Question: what strain along [1-100] under uniaxial stress gives BN (P6_3/mmc) a minimum direct gap of 4.188 eV, within 0.005 eV? Runs at several settings with r2SCAN in Quantum ESPRESSO answer it. Structural relaxation was done first, with rev-vdW-DF2, and the calculations here were run on the resulting structures. The available settings are -0.8, 0, +0.8 and +1.6 %. Runs at other values are not possible.

Run 1 is at +0.8 %. It gives 4.154 eV.

That is lower than wanted, but from one run the direction is unclear. A run at -0.8 % gives 4.212 eV.

From the last two results, a straight line meets the target at roughly -0.14 %. The run at 0 %, the closest available, gives 4.186 eV.

This is within the tolerance, so the search stops here.